# Dependence of the formation energy of Nb4AsP3 (Cm) on share of Nb replaced by Ta

For Nb4AsP3 (Cm), the share of Nb replaced by Ta yielding a formation energy of -0.9010 eV/atom to within 0.0040 eV/atom is sought. PET-OMat-S calculations with UPET 0.3.1 are used for this purpose. No settings other than 0, 25, 50, 75 and 100 % were available for the calculations.

The search is started at 75 %, where -0.8378 eV/atom is obtained. Being too high, this value is followed by a second run at 50 %, which is needed to determine the direction of change and gives -0.8575 eV/atom. The direction is confirmed but the distance is too short, so the next run is placed at 25 %. It results in -0.8791 eV/atom. The previous step brought the value closer to the target without reaching it. Continuing to 0 % gives -0.9008 eV/atom. The result falls within the tolerance, and the search was terminated at this point.